The aim was to find the biaxial strain in the (11-20) plane for which Al2AsP (P3m1) has a maximum zone-centre phonon frequency without LO shift of 479 cm⁻¹, to a tolerance of 1 cm⁻¹. Calculations were carried out with PBEsol in VASP 6.6.1. Runs are available at -4.5, -3, -1.5 and 0 % and at no other settings.

The first run was performed at −3 % and gave 474 cm⁻¹.

With the value too low and only one run available, the direction was uncertain, so a second calculation was carried out at −4.5 %. It gave 479 cm⁻¹. The result is within the tolerance, and no further runs were needed. In total the search took two runs.